Minimum optical phonon frequency across crystals that contain phosphorus: a targeted search

Aim: to find which of 14 crystals that contain phosphorus has a minimum optical phonon frequency of 107.15 cm⁻¹, within 9.00 cm⁻¹. The minimum optical phonon frequency is calculated with PBE+D3 in SIESTA, one candidate at a time.

The bulk modulus of each candidate is known from earlier calculations and is listed below.

```
candidate   structure  bulk modulus (GPa)
AlGaSbP          P3m1               62.83
Li4PH          I4_1/a               33.85
B2PN               Cm              186.46
Al2AsP            R3m               75.75
GaIn4As2P3        R3m               58.67
Mg3AsP           Pmm2               53.45
B2PN             Amm2              157.59
Al3As2P          Imm2               75.44
Mg2PCl            R3m               33.06
In5AsP4           I-4               60.66
Mg2PI             R3m               27.33
MgZnPF          P-6m2               77.06
Al2PN             R3m              112.96
Al5As3P2          R3m               75.75
```

Within crystals that contain phosphorus, the bulk modulus and the minimum optical phonon frequency have so far tended to rise together, those with a higher bulk modulus mostly having a higher minimum optical phonon frequency. This informs the selection.

1. The search starts with GaIn4As2P3, which gives 32.39 cm⁻¹.
2. Too low. Moving to a higher bulk modulus, the search takes MgZnPF, whose bulk modulus is 77.06 GPa, and obtains 100.24 cm⁻¹.

That identifies the crystal in question, and the search stops here.